The goal is a maximum atomic spin moment of 3.909 μB, within 0.100 μB. The candidates are 10 crystals that contain iodine. We calculate them one after the other with PBEsol, using GPAW. We already know the mean nearest-neighbour distance of every candidate from earlier calculations:

| candidate | mean nearest-neighbour distance (Å) |
|---|---|
| Ce2AsICl2 (P4mm) | 2.9677 |
| Mn2PI (P3m1) | 2.3990 |
| CsTiI2Cl (P4/mmm) | 2.8961 |
| MnCdPI (Cm) | 2.4945 |
| CsTiI3 (cubic perovskite) | 3.0868 |
| MnGaSe2I (P2/m) | 2.5689 |
| CsTiICl2 (P4/mmm) | 2.8058 |
| Ba2CuI2Cl4 (I4/mmm) | 2.6430 |
| MnCd3As2I2 (P3m1) | 2.6079 |
| Ba2NiI2Cl4 (I4/mmm) | 2.5762 |

For crystals that contain iodine, earlier results show that a larger mean nearest-neighbour distance mostly goes with a smaller maximum atomic spin moment. We use this to pick the next candidate.

Candidate 1 is CsTiICl2. We get a maximum atomic spin moment of 1.365 μB. This is too low. So we pick a crystal with a smaller mean nearest-neighbour distance: Mn2PI, with 2.3990 Å. It gives 3.813 μB. The search ends here, after two runs. This is the crystal we looked for.